# Share of Ir replaced by Co and the lattice parameter b of IrSi (Pnma)

For IrSi (Pnma), the share of Ir replaced by Co is sought at which the lattice parameter b equals 2.90 Å, with a tolerance of 0.02 Å. The values are obtained from calculations with PBE+rVV10L in VASP. For this purpose, computations are limited to the values 0, 25, 50 and 100 %.

The starting point is 25 %, which gives 3.13 Å.

The result lies above the target. Since one run alone does not show which way to go, a further calculation follows at 0 %. It yields 3.27 Å.

Drawing a straight line through the two most recent runs gives an estimate of about 66 %. Of the available settings, 50 % lies nearest, and the run there gives 3.05 Å.

A straight line fitted to the last two values meets the target at approximately 84 %. The run at 100 %, the setting closest to this estimate, returns 2.91 Å.

With this result the target of 2.90 Å is met within the tolerance, and the search is complete.